Aim of this experiment: find the biaxial strain in the (001) plane that brings the in-plane stress of BaO (rock salt) to 3.07 GPa (tolerance 0.40 GPa). Method: PBEsol, as implemented in the unnamed code. Each run must use one of the settings -2.4, -1.2, +1.2 and +2.4 %. Other settings are not available.

The starting point is +1.2 %, with a result of 1.64 GPa. Known from physics: more stretching needs more tensile stress. With the current value too low, the search moves to +2.4 % and obtains 3.02 GPa. The target is reached within the tolerance after two runs, and the search is complete.